Screening crystals that contain cadmium by elastic constant C44

Using MACE-MPA-0 in MACE, we calculate the elastic constant C44 of 14 crystals that contain cadmium one after the other until one of them comes within 2 GPa of 22 GPa.

Earlier calculations provide the volume per atom of every candidate, as summarized in the following table.

| candidate | structure | volume per atom (Å³) |
|---|---|---|
| ZnCdHgSe3 | P3m1 | 28.227 |
| GaCd2Ni3 | P4/mmm | 14.372 |
| MnCdSe2 | R-3m | 22.192 |
| CdPb2Se3 | P-3m1 | 27.773 |
| Nb4AlCdC2 | P-6m2 | 15.492 |
| ZnInCdNi | P4mm | 17.307 |
| Cd4Hg2Te5S | P3m1 | 35.268 |
| CdCuO2 | P4/mmm | 12.048 |
| CdSnO3 | R3c | 12.843 |
| CdTe | zinc blende | 36.819 |
| CdCoAs | P4/nmm | 16.960 |
| AlCd2CuSe4 | I-4 | 25.919 |
| Mn2CdSnO6 | R3 | 12.025 |
| MgIn4CdO8 | F-43m | 13.843 |

In crystals that contain cadmium, as earlier results show, the elastic constant C44 mostly decreases as the volume per atom becomes larger. This served as our guide in the search.

First we calculate GaCd2Ni3 and obtain 70 GPa.

Since the value is too high, the next choice is ZnCdHgSe3, with a larger volume per atom of 28.227 Å³. Its result is 12 GPa.

The next candidate is chosen with a straight line through the last two results, which meets the target at a volume per atom of about 25.838 Å³. This is closest to AlCd2CuSe4 (25.919 Å³), which gives 26 GPa.

A linear estimate from the last two results gives a volume per atom of about 26.578 Å³. The closest remaining candidate is CdPb2Se3, at 27.773 Å³. It gives 22 GPa.

This crystal is the one the search was after. Finding it took four runs in total.